The runs below seek the strain along [111] under uniaxial stress at which TiW (CsCl type) has a uniaxial stress of 2.000 GPa, within 0.300 GPa. All of them were carried out with PBE in VASP. Runs can be carried out at -2.4, -1.2, +1.2 and +2.4 % and at no other settings.

The initial run is made at +2.4 % and gives 3.667 GPa. The result up to here was too high. Given that more stretching needs more tensile stress, the appropriate next setting was -1.2 %, and it gave -1.750 GPa. From a straight line through the previous two points, the target should lie at about +1.3 %. The run at +1.2 %, the closest setting available, returns 1.845 GPa. The result falls within the tolerance around the target 2.000 GPa, which ended the search after three runs.